The pressure giving a volume per atom of 12.69 Å³ ± 0.06 Å³ for CoRuSi4 (R-3m) is sought. Runs are made with PBEsol in VASP. The available settings are limited to 0, 5, 10, 15 and 20 GPa.

The search begins at 0 GPa, which gives 13.61 Å³.

Result so far: too high. It is known that pressure lowers the volume per atom. Accordingly, 10 GPa was run next and gave 12.98 Å³.

A straight line through the last two runs reaches the target at about 14.6 GPa. The nearest available setting, 15 GPa, gives 12.71 Å³.

This meets the target of 12.69 Å³ within the tolerance. No further runs were made.